A wanted effective hole mass among crystals of three elements

We look for an effective hole mass of 1.91 mₑ, within 0.07 mₑ, among 12 crystals of three elements. Each candidate is calculated in turn with LAK in VASP 6.6.1. Before these calculations, the structures had been relaxed with PBE.

Here are the band gaps of all candidates, taken from earlier calculations.

```
candidate	structure	band gap (eV)
CaIn2Se4	I-42m	1.67
Sc4InN5	R3m	2.44
ScB3O6	C2	4.93
TiSiC2	P3m1	1.59
Mg2Zn3Se5	R3m	2.45
La4Y2O9	C2/m	4.38
TiSiC2	R3m	1.70
Lu2CdS4	spinel	2.05
AlB3N4	R3m	3.88
GeSnO4	Pmn2_1	1.60
TiC2O6	C222	3.10
Sc3InO6	Cm	4.25
```

To choose among the candidates, we use what earlier results show for crystals of three elements: a larger band gap mostly comes with a larger effective hole mass.

The first candidate is Mg2Zn3Se5, with an effective hole mass of 0.46 mₑ. Since the value lies below the target, we take ScB3O6, whose band gap is larger at 4.93 eV. Its result is 2.20 mₑ. Through the last two results a straight line suggests a band gap near 4.52 eV. La4Y2O9, at 4.38 eV, is the nearest of the remaining candidates and gives 1.91 mₑ. That matches the target 1.91 mₑ within the tolerance, and the search ends after three runs.